The task was to find the biaxial strain in its plane that brought the band gap of WTe2 (single layer) to 1.06 eV, within 0.01 eV. Each run was an r2SCAN calculation done in VASP 6.6.1. We could only run calculations at -1, -0.5, 0, +0.5 and +1 %, so we limited the search to these settings.

We started at 0 % and got 1.12 eV. The result was too high. With only one point we could not know which way to go, so a second run at +1 % followed. It gave 1.02 eV. Using a linear estimate from the last two runs, we expected the target at about +0.60 %. The run at +0.5 %, the nearest available setting, gave 1.07 eV. That was close enough, and the search ended here.

For reference, every run from the steps above is collected here in the order it was carried out.

```
strain (%)	band gap (eV)
0	1.12
1	1.02
0.5	1.07
```